The search covers 12 crystals that contain zirconium, and ends when a candidate with a mean nearest-neighbour distance of 2.1124 Å, within 0.0300 Å, is found. Each PBE calculation is done in VASP. The candidates are listed below with their mean atomic mass, which is already known.

```
candidate    structure  mean atomic mass (u)
Zr2Au           I4/mmm                 126.5
ZrTi2Pb3O9       P-3m1                  63.5
ZrHfTi2S8         C2/m                  51.8
SrCaZrTiO6        P4/n                  36.3
ZrWC              P3m1                  95.7
ZrTi2Cd2Sn2       Fmmm                  92.7
Sr2Zr2TeSe5       Amm2                  88.0
ZrNb2N3           Immm                  53.2
ZrTi2Si2Ge        Cmmm                  52.6
Sc5Zr3Si8           C2                  45.2
Zr2HfTi2N5        C2/m                  52.7
ZrHfSi4N6         P3m1                  38.8
```

For crystals that contain zirconium, previous results suggest that the mean nearest-neighbour distance is mostly larger when the mean atomic mass is higher, and the candidates are chosen with this in mind.

The search starts with ZrTi2Si2Ge, which gives 2.6269 Å. The value is above the target. The next candidate has a lower mean atomic mass: SrCaZrTiO6, at 36.3 u, which gives 2.0955 Å. This is the crystal being sought, so the search ends here.